We want the lattice parameter a of Mg3Zn2O5 (I4/mmm) to be 2.950 Å, give or take 0.005 Å. The setting we change is the pressure. Each run is a PBE+D3 calculation in VASP 6.6.1. Only a fixed set of settings can be run: 0, 5, 10 and 20 GPa.

Our first setting is 20 GPa. It gives 2.909 Å. The last value was too low. Since pressure usually shortens the lattice parameters, the right move is toward 5 GPa. The result there is 2.977 Å. A straight line through the last two points meets the target at roughly 11.0 GPa. So we try 10 GPa next. The result is 2.952 Å. That is within the tolerance, so the search stops here.